## A target lattice thermal conductivity at 300 K among crystals that contain indium

The question is which of 8 crystals that contain indium has a lattice thermal conductivity at 300 K of 14.58 W/(m K), within 2.00 W/(m K). The lattice thermal conductivity at 300 K is calculated with r2SCAN in the unnamed code, one candidate at a time.

Each candidate has a known mean atomic mass. These values are listed here.

| candidate | structure | mean atomic mass (u) |
|---|---|---|
| Al3InN4 | Pmm2 | 31 |
| GaIn2Bi3 | I-4m2 | 154 |
| In4SbAsP2 | I-42m | 90 |
| Al3GaInSb5 | R3m | 87 |
| Sc2AlIn2N5 | C2/m | 42 |
| AlGaIn4N6 | P3m1 | 53 |
| Al2Ga2InP5 | Imm2 | 46 |
| Ga2In5Sb7 | R3m | 112 |

Among crystals that contain indium, a higher mean atomic mass usually goes with a lower lattice thermal conductivity at 300 K. The search uses this to pick the next candidate.

For Al3InN4, the first candidate, the lattice thermal conductivity at 300 K is 84.59 W/(m K).

The value exceeds the target. The search moves to a higher mean atomic mass. GaIn2Bi3 has 154 u and gives 5.25 W/(m K).

The last result is too low. A lower mean atomic mass should help, so In4SbAsP2 (90 u) is calculated. It gives 17.00 W/(m K).

A linear estimate from the last two results points to a mean atomic mass near 103 u. The closest remaining candidate is Ga2In5Sb7 (112 u). Its result is 10.00 W/(m K).

The search ends here without a match. Based on the results so far and the rule that guided the search, the wanted crystal should have a mean atomic mass between 90 u and 112 u. None of the untried candidates falls in that range. The closest result was that of In4SbAsP2, at 17.00 W/(m K).